The question: at which share of Cd replaced by Mg does the density of Cd4Te2SeS (Pmm2) reach 5.505 g/cm³, within 0.100 g/cm³? We answer it with PET-MAD-S 1.6+D3(BJ) calculations in UPET 0.3.1. The setting is limited to a fixed set. It can take 0, 25, 50, 75 and 100 %, and nothing in between.

At 50 %, the first run gives 4.535 g/cm³. This is too low. One run does not show which way to go. So a second run is made at 100 %. It gives 3.403 g/cm³. The linear estimate from the last two runs is about 7 %. We take 0 %, the closest available setting. The result is 5.563 g/cm³. The tolerance is met, and no further run is needed.